At which biaxial strain in the (0001) plane does the volume per atom of CoCuSi4 (R-3m) come to 13.4 Å³, within 0.1 Å³? We answer this with calculations using PBEsol in GPAW. Calculations were possible only at 0, +1.5, +3 and +4.5 %.

The first run, at +4.5 %, gives 14.2 Å³. The value so far is too high. Since stretching a crystal usually gives it more volume, the next setting should lie on the side that corrects this, so we try +1.5 %, which gives 13.7 Å³.

Going by a straight line through the last two runs, the target lies at about −0.3 %. So the next run is at 0 %, the nearest possible setting, which gives 13.4 Å³. With this result inside the tolerance, we can stop the search.

To keep track of them, the runs are listed here in the same order in which they were done.

| strain (%) | volume per atom (Å³) |
|---|---|
| 4.5 | 14.2 |
| 1.5 | 13.7 |
| 0 | 13.4 |